### Finding the pressure that gives BaO (rock salt) the wanted effective hole mass

The task here is to find the pressure at which BaO (rock salt) has an effective hole mass of 0.956 mₑ, allowing 0.004 mₑ either way. The calculations use r2SCAN in GPAW. The settings at which I am able to carry out runs are 0, 1, 2 and 4 GPa.

I begin at 0 GPa, which gives 1.038 mₑ. Since I began at an extreme setting and the value was too high, every remaining candidate lies on one side of it. I therefore move to 2 GPa and obtain 0.993 mₑ. Fitting a straight line through the two latest runs, I estimate 3.6 GPa. At 4 GPa, the closest setting available, the value is 0.954 mₑ. That meets the tolerance, and the search is complete.